We determine the share of Sn replaced by Hf at which SnC (wurtzite) has a lattice parameter a of 3.5800 Å. The tolerance is 0.0040 Å. Calculations use PET-MAD-S 1.6 as implemented in UPET 0.3.1. Calculations are available only at 0, 16.7, 50, 83.3 and 100 %.

The first run, at 100 %, gives 3.8495 Å. A value that is too high results from the first, extreme setting. Only the settings on one side stay in play. 50 % follows and gives 3.6202 Å.

The change moved toward the target but fell short. The next run goes further, to 16.7 %. This yields 3.5774 Å. This is within the tolerance, so no further run is needed. Interpolating the runs, we estimate that 18.7 % would give exactly 3.5800 Å.